# In search of the right pressure: the lattice parameter a of Al3B5As8 (Pm)

At which pressure does the lattice parameter a of Al3B5As8 (Pm) reach 8.374 Å, within 0.004 Å? Calculations with rev-vdW-DF2 in VASP 6.6.1 are used to answer this question. Calculations are available only at the following settings: 0, 2, 4 and 6 GPa.

The search begins at 0 GPa, where the result is 8.419 Å. It is well established that pressure usually shortens the lattice parameters. As the current result was too high, the setting 2 GPa was the sensible next choice, and it returned 8.402 Å. A straight line through the last two runs reaches the target at about 5.3 GPa. The nearest available setting is 6 GPa, which gives 8.346 Å. On a linear estimate from the last two runs, the target lies near 4.0 GPa. The nearest setting on offer is 4 GPa, with a result of 8.376 Å. This meets the target within the tolerance, and four runs were needed in all.